The question was at which share of In replaced by Al the formation energy of ScInN2 (C2/m) reached −1.5835 eV/atom, within 0.0400 eV/atom. We answered it with LDA calculations in VASP 6.6.1. We could run the calculations at 0, 33.3, 66.7 and 100 % and at no other settings.

We started at 100 %. The result was −1.8907 eV/atom. The first run sat at the edge of the available settings, and its value came out too low. That left one side to search. 33.3 % came next and gave −1.3465 eV/atom. The linear estimate from the last two runs was about 62 %. The nearest setting we could use was 66.7 %. There the value was −1.5965 eV/atom. This lay within the tolerance of the target, so we stopped.